Among 12 crystals of three elements, I want one whose maximum zone-centre phonon frequency without LO shift is 845.34 cm⁻¹, within 20.00 cm⁻¹. I run PET-OMat-S in UPET, one candidate after another. From previous calculations, the candidates have the following mean nearest-neighbour distances:

\begin{tabular}{lrr}
\hline
candidate & structure & mean nearest-neighbour distance (Å) \\
\hline
Ta2Nb3N5 & C2 & 2.2317 \\
AlMo2B2 & Cmmm & 2.1328 \\
AlIn6Sb7 & Cm & 2.8222 \\
TaRuN2 & P-6m2 & 2.1805 \\
MnCoB4 & Pmm2 & 1.8712 \\
Sn5Te4S & I4/mmm & 3.0608 \\
V6PtSi & Pm-3 & 2.4215 \\
SiSnPb & Cm & 2.5811 \\
AlSn3N & Pm-3m & 2.5845 \\
TaVW2 & P2/m & 2.7104 \\
CoPdGe & P4/nmm & 2.3968 \\
CdCu4O5 & Cm & 1.9813 \\
\hline
\end{tabular}

For crystals of three elements, I know from earlier results that the maximum zone-centre phonon frequency without LO shift is mostly lower when the mean nearest-neighbour distance is larger. I pick candidates accordingly.

Starting with SiSnPb: 409.10 cm⁻¹.

That is below the target. Next is MnCoB4, with a smaller mean nearest-neighbour distance of 1.8712 Å. Result: 848.83 cm⁻¹.

That is the crystal sought. I needed two runs to find it.